Our goal here: a mean nearest-neighbour distance of 1.923 Å for YCuO2 (R-3m), within 0.001 Å, by choosing the right share of Y replaced by In. All runs are done with r2SCAN in the unnamed plane-wave code. Calculations are limited to this set: 0, 33.3, 66.7 and 100 %.

Our starting point is 66.7 %, with a result of 1.920 Å. That is too low. One run does not tell us which way to go, so we make a second run at 100 %, which gives 1.917 Å. Drawing a straight line through the last two results, the target lies near 33 %. The nearest available setting, 33.3 %, gives 1.923 Å. That is close enough to 1.923 Å, and the search ends after three runs.